PET-MAD-S 1.6 calculations in UPET 0.3.1 are used to find the pressure that gives ZnO (wurtzite) a lattice parameter c of 5.145 Å. A result within 0.004 Å counts as a match. The settings that can be computed are 0, 2, 4, 6 and 8 GPa.

The first run, at 0 GPa, gives 5.215 Å.
The value so far is too high. It is known that pressure usually shortens the lattice parameters. The next setting is therefore 4 GPa. It gives 5.169 Å.
The last two points, joined by a straight line, meet the target at about 6.1 GPa. The closest setting on offer is 6 GPa. There the value is 5.147 Å.
The search ends here, after three runs. The result is within the tolerance.